Adjusting the biaxial strain in the (001) plane to obtain the required volume per atom in ThB6 (Pm-3m)

Using the unnamed code with PBEsol, a series of runs is made to locate the biaxial strain in the (001) plane at which the volume per atom of ThB6 (Pm-3m) matches 9.87 Å³ to within 0.03 Å³. Calculations can be run only at the following settings: -1.6, -0.8, 0, +0.8 and +1.6 %.

A first calculation at 0 % returns 9.74 Å³.
It is known that stretching a crystal usually gives it more volume. With the present value too low, the search therefore moves to +0.8 %, which returns 9.88 Å³.
This is within tolerance of the target, so the search ends here.